At which thickness of a film with (100) faces does the surface energy of Si3GeC2 (Imm2) reach 1.375 J/m², within 0.004 J/m²? Calculations with PBE in GPAW 26.7.0 are used to find out. Runs can be performed at 4.9, 6.5, 8.1 and 9.7 Å and at no other settings.

Starting at 9.7 Å, the calculation returns 1.267 J/m².

A value too low at the extreme setting leaves settings on one side only. Of these, 8.1 Å comes next. Its result is 1.364 J/m².

The target has not yet been reached in this direction, so 6.5 Å, further along, is tried next and gives 1.373 J/m².

This meets the tolerance. The search is complete.